Adjusting the thickness of a film with (100) faces to reach a wanted mean nearest-neighbour distance in LaZnPO (P4/nmm)

We want the thickness of a film with (100) faces at which LaZnPO (P4/nmm) has a mean nearest-neighbour distance of 2.338 Å. A deviation of up to 0.002 Å is acceptable. The calculations use PBEsol in the unnamed plane-wave code. Runs are possible only at the settings 6, 8, 10 and 12 Å.

At 8 Å, the calculation gives 2.313 Å. We are below the target. To find the direction, we make a second run at 12 Å. It yields 2.339 Å. This is within the tolerance. The search ends here.